The aim is to find the biaxial strain in the (001) plane at which Ti3PdSi4 (Pm) attains an in-plane stress of -1.958 GPa (tolerance 0.400 GPa). Calculations with r2SCAN in VASP 6.6.1 are used to answer this. The admissible settings are limited to -2, -1, +1 and +2 %.

The run at +2 % returns 3.807 GPa. At this stage the result is too high. It is known that more stretching needs more tensile stress. The search therefore moves to +1 %, where the value is 1.868 GPa. The straight line through the previous two results meets the target at about -1.0 %. Taking the nearest available setting, -1 %, the value obtained is -1.864 GPa. The target is thereby reached within the tolerance, which ends the search after a total of three runs.